The aim is to find, among 14 crystals of two elements, one with a maximum zone-centre phonon frequency without LO shift of 859.35 cm⁻¹, within 20.00 cm⁻¹. Candidates are calculated one by one with BLYP in SIESTA 5.4.2. For each candidate, the volume per atom from earlier calculations is as follows:

| candidate | structure | volume per atom (Å³) |
|---|---|---|
| HfC | rock salt | 13.0 |
| NbW | Cmmm | 17.6 |
| MoC | WC type | 10.9 |
| Ta3Ga | Pm-3n | 18.1 |
| TiO2 | P4_2/nmc | 10.6 |
| Si5C3 | P-43m | 13.4 |
| MoN | WC type | 10.7 |
| ZnCu | Pmma | 13.5 |
| NbMo | Cmmm | 17.5 |
| MgZn | Pmma | 18.0 |
| TaC | WC type | 12.0 |
| Ti3Au | Cu3Au type | 17.5 |
| Ti3Ag | Cu3Au type | 17.8 |
| VB2 | P6/mmm | 8.2 |

Within crystals of two elements, earlier results indicate that the maximum zone-centre phonon frequency without LO shift is mostly lower where the volume per atom is larger. This guides which candidate comes next. Candidate one is NbMo, at 220.57 cm⁻¹. The value falls short of the target, which points to a smaller volume per atom. VB2, with 8.2 Å³, gives 866.09 cm⁻¹. With this result, the crystal sought is found after two runs.